The biaxial strain in the (100) plane at which the mean nearest-neighbour distance of Sr2ZrNbO6 (I4/m) reaches 2.1830 Å within 0.0020 Å is sought. It is determined by CHGNet 0.3.0 calculations with the chgnet package. Runs are restricted to -2.4, -1.2, 0, +1.2 and +2.4 %, and no other settings can be used.

The calculation at −1.2 % yields 2.1702 Å. It is known that stretching a crystal usually moves its atoms apart. With the current value too low, +1.2 % was therefore chosen next, and 2.1923 Å was obtained. From a straight line through the last two results, the target is expected at about +0.2 %. The run at 0 %, the nearest possible, gives 2.1836 Å. With this, 2.1830 Å is matched within the tolerance after three runs, and the search is closed.

The runs are summarised in the following table, in order of execution.

```json
[
  {"strain (%)": -1.2, "mean nearest-neighbour distance (Å)": 2.1702},
  {"strain (%)": 1.2, "mean nearest-neighbour distance (Å)": 2.1923},
  {"strain (%)": 0, "mean nearest-neighbour distance (Å)": 2.1836}
]
```